### Finding a crystal with a given surface energy among films with (11-20) faces

Among 10 films with (11-20) faces, we look for one with a surface energy of 0.339 J/m² ± 0.040 J/m². Candidates are calculated one by one with PBEsol in VASP. Earlier calculations give the mean nearest-neighbour distance of each candidate:

<table>
<tr><th>candidate</th><th>crystal structure</th><th>film</th><th>mean nearest-neighbour distance (Å)</th></tr>
<tr><td>Al2GaAs2P(11-20)</td><td>P3m1</td><td>4.0 Å</td><td>2.35</td></tr>
<tr><td>AlInSbP(11-20)</td><td>R3m</td><td>8.4 Å</td><td>2.50</td></tr>
<tr><td>MgCdTe2(11-20)</td><td>R3m</td><td>9.2 Å</td><td>2.75</td></tr>
<tr><td>Al3AsP2(11-20)</td><td>P3m1</td><td>9.8 Å</td><td>2.36</td></tr>
<tr><td>ZnGeN2(11-20)</td><td>P3m1</td><td>9.5 Å</td><td>1.85</td></tr>
<tr><td>MgZnO2(11-20)</td><td>P-6m2</td><td>7.0 Å</td><td>1.96</td></tr>
<tr><td>GaSb(11-20)</td><td>wurtzite</td><td>4.3 Å</td><td>2.60</td></tr>
<tr><td>AlP(11-20)</td><td>NiAs type</td><td>7.2 Å</td><td>2.45</td></tr>
<tr><td>Al4NiHg(11-20)</td><td>R-3m</td><td>8.3 Å</td><td>2.42</td></tr>
<tr><td>RuMoN2(11-20)</td><td>P6_3/mmc</td><td>5.7 Å</td><td>2.02</td></tr>
</table>

Earlier calculations on films with (11-20) faces show mean nearest-neighbour distances and surface energies mostly moving in opposite directions: a larger mean nearest-neighbour distance tends to come with a lower surface energy. The search relies on this. For RuMoN2(11-20), the first candidate, the calculated surface energy is 1.983 J/m². This is too high, so the next candidate has a larger mean nearest-neighbour distance: MgCdTe2(11-20), at 2.75 Å. It gives 0.313 J/m². That matches the target of 0.339 J/m², and the search among the crystals stops here.